For Mg2TeS (P3m1), the share of Mg replaced by Zn is sought at which the lattice parameter c comes to 6.739 Å (within 0.004 Å). Calculations with PBEsol in the unnamed plane-wave code were used for this. It should be kept in mind that calculations are possible at 0, 33.3, 66.7, 83.3 and 100 % and at no other settings.

The initial run was done at 100 % and yields 6.643 Å.

A result that is too low at the edge of the range leaves only one direction open. Accordingly, 66.7 % was chosen next, giving 6.738 Å. The run at 66.7 % gives 6.738 Å, which is within the tolerance. The search is therefore complete after two runs.